### Crystals of space group Imm2 with a prescribed minimum direct gap

The search covers 10 crystals of space group Imm2, with a minimum direct gap of 3.449 eV, within 0.100 eV, as the aim. One candidate at a time is calculated with r2SCAN in VASP 6.6.1.

The mean atomic mass of each candidate is already known and is listed below.

\begin{tabular}{lr}
\hline
candidate & mean atomic mass (u) \\
\hline
Zn3Sn2O5 & 51.36 \\
Ga5Sb3As2 & 86.37 \\
Cd2HgTe2S & 118.78 \\
Al3AsP2 & 36.30 \\
In3AsP2 & 80.22 \\
Ga2InSb2As & 95.45 \\
Ga3AsP2 & 57.67 \\
MgAl2Ga2CdO8 & 32.72 \\
AlGa2N3 & 34.74 \\
Al2GaP3 & 36.10 \\
\hline
\end{tabular}

Earlier results for crystals of space group Imm2 show that those with a higher mean atomic mass mostly have a smaller minimum direct gap. The choice of candidate follows this rule.

1. The search starts with Cd2HgTe2S, which gives 0.470 eV.
2. Since the result is too low, Al3AsP2 is taken next, with its lower mean atomic mass of 36.30 u. It gives 1.922 eV.
3. The result is too low, which points to a lower mean atomic mass. The next candidate is therefore MgAl2Ga2CdO8, with a mean atomic mass of 32.72 u, and it gives 3.494 eV.

This crystal is therefore the one sought, found after three runs.